Matching a target change in volume per atom within point defects in crystals that contain sulfur

Which of 15 point defects in crystals that contain sulfur has a change in volume per atom of 1.243 %, within 0.200 %? The change in volume per atom is calculated with PBE+D3(BJ) in VASP, one candidate at a time.

Earlier calculations give the following values of distance to the site's neighbours for the candidates.

| candidate | crystal structure | defect | mean distance to neighbours (Å) |
|---|---|---|---|
| Mo2SeS3 | Pmn2_1 | 12.5% Fe | 2.3326 |
| MoTeS | P6_3mc | W-doped, cell of 24 atoms | 2.5672 |
| VWSe2S2 | P-6m2 | As-doped, cell of 24 atoms | 2.5520 |
| MoSeS | P-6m2 | 12.5% N | 2.0151 |
| WSeS | R3m | Cl-doped, cell of 36 atoms | 2.4960 |
| W2SeS3 | Pmm2 | 12.5% Sb | 2.5464 |
| VMoSe2S2 | P3m1 | W-doped, cell of 24 atoms | 2.4654 |
| NbWMo2S8 | Pmm2 | I-doped, cell of 24 atoms | 2.7445 |
| ZrSnSe3S | P3m1 | Cl-doped, cell of 24 atoms | 2.7032 |
| BiSb3Te4S2 | Cm | Pb-doped, cell of 30 atoms | 2.9499 |
| PtSn3S8 | C2/m | Cl-doped, cell of 24 atoms | 2.7594 |
| TaNbS4 | P-3m1 | 4.17% Br | 2.7341 |
| NbSnSeS3 | P3m1 | W-doped, cell of 24 atoms | 2.4905 |
| WMo3SeS7 | P3m1 | I-doped, cell of 48 atoms | 2.7723 |
| Pt2Te2SeS | P3m1 | P-doped, cell of 24 atoms | 2.4746 |

Among point defects in crystals that contain sulfur, earlier results show a common trend: the larger the distance to the site's neighbours, the larger the change in volume per atom, in most cases. This trend directs the search. First, P-doped Pt2Te2SeS is calculated, with a change in volume per atom of -0.310 %. A candidate with a larger distance to the site's neighbours should bring the value up. The next one is TaNbS4 with 4.17% Br, whose distance to the site's neighbours is 2.7341 Å, and it gives 1.228 %. Since this value is within the tolerance of the target, the crystal is the one sought, found after two runs.